### Finding the strain along [001] under uniaxial stress that gives SrZrO3 (I4/mcm) the wanted transverse strain

The aim is to locate the strain along [001] under uniaxial stress for which SrZrO3 (I4/mcm) has a transverse strain of -0.166 %, accurate to 0.040 %, and LAMMPS calculations at the rigid-ion Morse level serve this purpose. Because runs can be performed only at -1.6, -0.8, +0.8 and +1.6 %, the discussion that follows is confined to these settings.

A calculation at -0.8 % provides the starting value of 0.177 %.

The result so far was too high, and since a crystal that is stretched in one direction usually shrinks across it, the next run used +0.8 %, which gave -0.188 %. The result is therefore close enough to the target, and the search concluded after two runs.